At which biaxial strain in the (0001) plane does the strain normal to the plane of Si3Ge7 (R3m) reach 0.71 %, within 0.10 %? Tersoff calculations in LAMMPS answer this. The answer is limited to the computed settings, which are -3, -1.5, +1.5 and +3 %.

First run: +1.5 %, giving -0.61 %. The value so far is too low. Since a crystal that is stretched in a plane usually gets thinner across it, the next run uses -1.5 %, which gives 0.67 %. This satisfies the tolerance. No more settings are tried.